We screen 11 films that contain nickel for a maximum atomic spin moment of 2.749 μB, allowing 0.100 μB, with sequential PBE calculations in Quantum ESPRESSO. Earlier calculations provide the mean nearest-neighbour distance of each candidate, listed in the following table.

```
candidate         crystal structure                     film  mean nearest-neighbour distance (Å)
Fe3Ni2(100)                    C2/m                   17.4 Å                                2.408
NiPd(100)                      C2/m                   13.0 Å                                2.539
MnAlNi(11-20)              P6_3/mmc                    4.1 Å                                2.502
Fe4Ni(010)                     Fmmm                    6.0 Å                                2.450
CoNi3Pt2(100)                     –  13 Å, Pt at the surface                                2.536
FeCo2Ni2Ru(001)                   –  12 Å, Ru at the surface                                2.450
BeFeNi2(110)                 P4/mmm                    7.2 Å                                2.290
Ni2Cu5Pt7(11-20)                  –  10 Å, Ni at the surface                                2.583
Ni3Pt2(100)                       –   8 Å, Pt at the surface                                2.556
MnNiAs(110)            half-Heusler                   10.0 Å                                2.401
CoNiCu(010)                    Imm2                    5.4 Å                                2.474
```

The choice of candidates follows a trend seen in earlier results for films that contain nickel. In these, a larger mean nearest-neighbour distance usually comes with a smaller maximum atomic spin moment. For Ni3Pt2(100), the first candidate, the calculation gives 0.902 μB. The result lies below the target, which points to MnNiAs(110) with its smaller mean nearest-neighbour distance of 2.401 Å. It yields 3.657 μB. This is too high, so we turn to a crystal with a larger mean nearest-neighbour distance: CoNiCu(010), with a mean nearest-neighbour distance of 2.474 Å, gives 1.947 μB. To bring the value up, we move to Fe3Ni2(100), which has a smaller mean nearest-neighbour distance (2.408 Å). Its result is 2.710 μB. This crystal is therefore the one we look for, and the search ends.